# Searching crystals that contain scandium for a given band gap

Among 10 crystals that contain scandium we look for a crystal whose band gap is 0.988 eV to within 0.100 eV. Each candidate is calculated separately with r2SCAN, using VASP. The table below gives the volume per atom of every candidate, taken from earlier calculations.

| candidate | structure | volume per atom (Å³) |
|---|---|---|
| YSc2Al3N6 | Amm2 | 10.666 |
| ScInSn | half-Heusler | 27.164 |
| Sc3InN4 | C2/c | 11.777 |
| Y3Sc2BN6 | Cm | 13.051 |
| LaMgScO4 | I4mm | 12.261 |
| La2ScGaO6 | Fm-3m | 12.469 |
| YSc4Al2N7 | Cm | 11.333 |
| ScSi4Sn3 | Pm-3m | 22.038 |
| SrScSi4 | I-4m2 | 20.138 |
| ScAlO3 | C2/m | 11.265 |

For crystals that contain scandium, earlier results suggest that a larger volume per atom usually comes with a smaller band gap, so the choice follows that trend.

The calculation for La2ScGaO6, the first candidate, gives a band gap of 3.576 eV. The value is too high. Moving to a larger volume per atom, we calculate ScSi4Sn3, whose volume per atom is 22.038 Å³, and obtain 0.000 eV. The last two points, taken on a straight line, give about 19.394 Å³ as the volume per atom for the target. The nearest remaining crystal is SrScSi4, at 20.138 Å³, and it yields 0.000 eV. Since the value falls short of the target, we turn to a crystal with a smaller volume per atom, Y3Sc2BN6 (13.051 Å³). Its result is 0.940 eV. Since this value is within the tolerance of the target, the crystal is the one sought, found after four runs.